Out of 11 crystals of three elements, which has a minimum direct gap of 4.09 eV, within 0.05 eV? I computed candidates one after another with r2SCAN+rVV10 in the unnamed plane-wave code.

The mean nearest-neighbour distance of every candidate is already known from previous calculations:

```
candidate           mean nearest-neighbour distance (Å)
AlGeTe3 (P-31m)                                    2.59
Zr2Hf3Se10 (P-3m1)                                 2.68
BaNiF6 (R-3m)                                      1.90
HgPbSe2 (P3m1)                                     2.72
Ga2TeSe (P6_3mc)                                   2.50
MgTiO3 (R3c)                                       1.89
SrNiO3 (P6_3mc)                                    2.02
YGaP2 (P3m1)                                       2.45
Ca4Bi2O (I4/mmm)                                   2.70
K5AgSe3 (P-62m)                                    2.97
CaPbO3 (R-3)                                       2.18
```

For crystals of three elements, previous calculations show mean nearest-neighbour distance and minimum direct gap mostly moving in opposite directions: a larger mean nearest-neighbour distance, a smaller minimum direct gap. The choice follows from that.

HgPbSe2 goes first and gives a minimum direct gap of 0.86 eV. As the value fell short of the target, BaNiF6, whose mean nearest-neighbour distance is smaller at 1.90 Å, was calculated next and gave 2.21 eV. Too low. A smaller mean nearest-neighbour distance should help, so the next candidate is MgTiO3, with a mean nearest-neighbour distance of 1.89 Å. It gives 4.06 eV. So this one matches 4.09 eV, and the search ends here.